Among 13 films with (100) faces that contain oxygen, we look for one whose surface energy comes to 1.205 J/m², allowing 0.030 J/m². The surface energy is obtained with LDA in SIESTA 5.4.2, candidate by candidate. The table that follows lists the mean nearest-neighbour distance of each candidate, taken from earlier calculations.

<table>
<tr><th>candidate</th><th>crystal structure</th><th>film</th><th>mean nearest-neighbour distance (Å)</th></tr>
<tr><td>CaMnO3(100)</td><td>Pnma</td><td>7.9 Å</td><td>1.899</td></tr>
<tr><td>HfTiO4(100)</td><td>I-4m2</td><td>5.8 Å</td><td>1.876</td></tr>
<tr><td>LiGaO2(100)</td><td>Pna2_1</td><td>8.1 Å</td><td>1.801</td></tr>
<tr><td>GeO2(100)</td><td>rutile</td><td>4.5 Å</td><td>1.829</td></tr>
<tr><td>SbO2(100)</td><td>C2/c</td><td>8.7 Å</td><td>2.009</td></tr>
<tr><td>TiWO4(100)</td><td>P-42_1m</td><td>9.6 Å</td><td>1.880</td></tr>
<tr><td>WO2(100)</td><td>rutile</td><td>9.9 Å</td><td>1.923</td></tr>
<tr><td>ZnO(100)</td><td>P4_2/mnm</td><td>11.0 Å</td><td>1.886</td></tr>
<tr><td>TiO2(100)</td><td>rutile</td><td>11.5 Å</td><td>1.867</td></tr>
<tr><td>Ca2SnO4(100)</td><td>Pbam</td><td>8.6 Å</td><td>2.122</td></tr>
<tr><td>VO2(100)</td><td>rutile</td><td>9.1 Å</td><td>1.820</td></tr>
<tr><td>ZnSiO3(100)</td><td>C2/m</td><td>5.9 Å</td><td>1.789</td></tr>
<tr><td>HfWO4(100)</td><td>P4/nmm</td><td>3.5 Å</td><td>1.966</td></tr>
</table>

Earlier results for films with (100) faces that contain oxygen show that those with a larger mean nearest-neighbour distance mostly have a higher surface energy. This trend guides the choice of candidates. A first calculation, for SbO2(100), yields a surface energy of 1.539 J/m². Being too high, the value points to a smaller mean nearest-neighbour distance. Accordingly, WO2(100) (1.923 Å) is calculated next, giving 2.322 J/m². Against expectation, the calculation for WO2(100) leads away from the target. Since the mean nearest-neighbour distance does not account for everything, more candidates have to be tried. Being too high, the value points to a smaller mean nearest-neighbour distance. Accordingly, ZnSiO3(100) (1.789 Å) is calculated next, giving 0.964 J/m². A straight line through the last two results puts the target at a mean nearest-neighbour distance of about 1.813 Å. Of the crystals left, VO2(100) comes nearest, at 1.820 Å, and gives 1.177 J/m². Here the target of 1.205 J/m² is met, and the crystal in question has been found after four runs.